# Adjusting share of Ni replaced by Pd to reach a specified maximum atomic spin moment in FeNi3 (Cu3Au type)

For FeNi3 (Cu3Au type), the share of Ni replaced by Pd is varied until the maximum atomic spin moment comes to 3.14 μB, within 0.02 μB. The calculations use r2SCAN in VASP 6.6.1. Before these calculations, all structures were relaxed with PBEsol. No settings other than 0, 16.7, 66.7, 83.3 and 100 % can be run.

The search begins at 16.7 %, which gives 3.22 μB.

This is above the target. One run does not show which way to go, so a second run is made at 83.3 %. It gives 3.44 μB.

That moved away from the target. The next run is on the other side, at 0 %, and gives 3.14 μB.

This is within the tolerance, and the search ends after three runs.

The following table gives all runs in the order in which they were carried out.

| share replaced (%) | max. spin moment of an atom (μB) |
|---|---|
| 16.7 | 3.22 |
| 83.3 | 3.44 |
| 0 | 3.14 |